Tuning the lattice parameter b of TiNi2WSi4 (P2/m) through the pressure

At which pressure does the lattice parameter b of TiNi2WSi4 (P2/m) come to 3.4290 Å, within 0.0007 Å? This question is answered here with PET-OMat-S calculations in UPET. Only the settings 0, 2, 4 and 8 GPa were available for the runs.

I started with a run at 0 GPa, which gives 3.4377 Å. Physics gives a clear hint here: pressure usually shortens the lattice parameters. With the value too high, the next setting to try was 2 GPa, and it produced 3.4335 Å. A straight line through the last two runs reaches the target at about 4.1 GPa, so the next run was made at the nearest available setting, 4 GPa, which gives 3.4292 Å. This value is sufficiently close to the target, and so no further runs were needed.

The following table brings together each of these runs, listed in the order they were done.

```
pressure (GPa)   b (Å)
0               3.4377
2               3.4335
4               3.4292
```